**Target volume per atom for GeSn2Se3 (P-3m1): search over biaxial strain in the (0001) plane**

The aim is to find the biaxial strain in the (0001) plane at which GeSn2Se3 (P-3m1) has a volume per atom of 25.434 Å³, to within 0.030 Å³. Calculations use PBE in VASP. The setting can take the values -2.25, -1.5, -0.75 and 0 %, and runs at intermediate settings are not possible.

At 0 %, the first result is 26.078 Å³. The value so far is too high. Since stretching a crystal usually gives it more volume, the next run moves to -0.75 %. It gives 25.868 Å³. From the last two runs, a linear estimate gives -2.30 %. At -2.25 %, the closest available setting, the result is 25.440 Å³. The result is close enough to 25.434 Å³, and no further runs are needed.